### Finding the pressure that gives SiC (P6_3mc) a target shortest interatomic distance

The shortest interatomic distance of SiC (P6_3mc) should come to 1.834 Å, within 0.004 Å. Runs with r2SCAN in the unnamed code search for the pressure that gives it. Runs are possible only at -2, -1, 0, 0.9, 2.1, 4.5, 9, 15, 22.5 and 30 GPa.

Starting at 0 GPa gives 1.883 Å. The value so far is too high. Since pressure usually brings the atoms closer together, the next run uses 9 GPa, which gives 1.860 Å. Drawing a straight line through the last two results puts the target near 19.17 GPa. The closest available setting is 22.5 GPa, which gives 1.831 Å. This is within tolerance of the target, so the search ends.